We calculate the electron affinity of 15 films with (11-20) faces one by one with PBE in CP2K 2026.2 until one lands within 0.05 eV of 3.53 eV. The crystal structures come from an earlier relaxation with PBEsol.

Earlier calculations supply the band gap for every candidate. The table collects these values.

```
candidate         crystal structure    film  band gap (eV)
AlInP2(11-20)                   R3m   6.0 Å          0.591
SiGe2C(11-20)                  P3m1   3.5 Å          0.448
Cd2AsBr(11-20)                 P3m1   8.3 Å          0.410
LiNbO3(11-20)                   R-3  10.4 Å          3.767
HgCdTe2(11-20)                 P3m1   6.9 Å          1.516
ScInSe3(11-20)             P6_3/mmc   6.5 Å          0.773
AlGaIn2N4(11-20)                R3m   5.0 Å          0.550
CuScO2(11-20)              P6_3/mmc   8.0 Å          2.115
Ga5As3P2(11-20)                 R3m   3.9 Å          1.680
SnPbTeSe(11-20)                 R3m   4.4 Å          1.106
Al2AsP(11-20)                  P3m1  11.8 Å          1.614
GeSnTe2(11-20)                  R3m  10.7 Å          0.382
CdPb3Te4(11-20)                R-3m  11.2 Å          0.560
Si2PbC3(11-20)                 P3m1   9.9 Å          0.473
Mg3ZnO4(11-20)                 R-3m   6.0 Å          1.454
```

Earlier results for films with (11-20) faces show that a larger band gap mostly goes with a smaller electron affinity. This guides the choice of the next candidate.

We start with CdPb3Te4(11-20), which gives 3.75 eV.

To bring the value down, we pick a crystal with a larger band gap, ScInSe3(11-20) at 0.773 eV. It gives 4.43 eV.

Contrary to the guiding rule, ScInSe3(11-20) lands further from the target. The band gap does not decide the outcome alone, and we go on. To bring the value down, we pick a crystal with a larger band gap, CuScO2(11-20) at 2.115 eV. It gives 2.07 eV.

Fitting a straight line to the last two points gives a band gap of roughly 1.285 eV. Of the remaining crystals, Mg3ZnO4(11-20) comes closest at 1.454 eV. It yields 3.43 eV.

Too low. The next choice is SnPbTeSe(11-20), with a smaller band gap of 1.106 eV, and it returns 3.50 eV.

That value meets the target, which identifies this crystal and ends the search.